Calculations with PBEsol in the unnamed code were made, one candidate at a time, to find which of 10 crystals of space group Pm-3m that contain oxygen had a bulk modulus of 54 GPa within 5 GPa. The candidates, with their formation energy from earlier calculations, were as follows.

\begin{tabular}{lr}
\hline
candidate & formation energy (eV/atom) \\
\hline
Sr3MgO & -1.0941 \\
La3InO & -1.4868 \\
Sr3VO4 & -2.2980 \\
Ca3MgO & -1.1819 \\
SrPb3O4 & -1.4456 \\
Sr3GaO & -1.2695 \\
Hf4O & -1.0960 \\
Ca3NbO4 & -2.5484 \\
Ca3GaO & -1.4219 \\
Ba3MgO & -1.0583 \\
\hline
\end{tabular}

The choice was guided by earlier results for crystals of space group Pm-3m that contain oxygen, in which a higher formation energy mostly went with a lower bulk modulus.

For Ba3MgO, the first candidate, the bulk modulus came out as 30 GPa.

This was too low, so a crystal with a lower formation energy came next: Sr3GaO, whose formation energy was -1.2695 eV/atom. It gave 42 GPa.

A straight line through the last two results put the target at a formation energy of about -1.4807 eV/atom. Of the candidates left, La3InO came nearest, at -1.4868 eV/atom, and gave 73 GPa.

By a straight line through the last two points, the target lay at a formation energy of about -1.3536 eV/atom. Among the remaining candidates Ca3GaO was nearest (-1.4219 eV/atom) and gave 55 GPa.

This crystal met the target within the tolerance, so the search ended here.